Using PBEsol+D3(BJ) in VASP, we look for the biaxial strain in the (001) plane at which BP (zinc blende) has a density of 2.95 g/cm³, give or take 0.01 g/cm³. Runs are limited to -2.4, -1.2, 0, +1.2 and +2.4 %, and no other setting can be chosen.

The first run, at 0 %, gives 3.07 g/cm³. The current value is too high. Since stretching a crystal usually lowers its density, the next setting has to lie on the side that corrects this, which is +1.2 %. It gives 3.01 g/cm³.

A straight line through the last two runs reaches the target at about +2.4 %. The nearest setting available is +2.4 %, which gives 2.96 g/cm³. The result is within the tolerance, which ends the search.

For reference, all of the runs are collected here in the order they were carried out.

```
strain (%)  density (g/cm³)
0                      3.07
1.2                    3.01
2.4                    2.96
```